Determination of the strain along [1-100] under uniaxial stress at which W3Te4Se2 (P3m1) attains a specified band gap

Calculations with r2SCAN+rVV10, carried out in VASP 6.6.1, were used to determine the strain along [1-100] under uniaxial stress at which the band gap of W3Te4Se2 (P3m1) equals 0.50 eV within 0.01 eV. The search is restricted to the computed settings, namely -1.6, -0.8, 0, +0.8 and +1.6 %.

Starting at 0 %, the value obtained is 0.43 eV. The result lies below the target. To establish the direction, a second calculation is performed at −0.8 %, which yields 0.46 eV.

A straight line through the last two runs reaches the target at about −1.87 %. The nearest available setting is −1.6 %, which gives 0.50 eV. With this result the target of 0.50 eV is met within the tolerance, and the search ends.